### Choosing the biaxial strain in the (0001) plane at which CuGeSb2S5 (P3m1) attains a required mean nearest-neighbour distance

For CuGeSb2S5 (P3m1), which biaxial strain in the (0001) plane gives a mean nearest-neighbour distance of 2.6190 Å, within 0.0007 Å? We answer this with calculations in VASP 6.6.1, using rev-vdW-DF2. The choice of settings is limited to -0.5, 0, +0.5 and +1 %, and no further values can be calculated.

The first run, at 0 %, gives 2.6144 Å. The current value is too low. It is known that stretching a crystal usually moves its atoms apart, so the appropriate next step is +1 %, for which the value is 2.6235 Å.

A straight line through the last two runs reaches the target at about +0.51 %. The nearest available setting is +0.5 %, which gives 2.6189 Å. This is within the tolerance of the target, and the search is complete.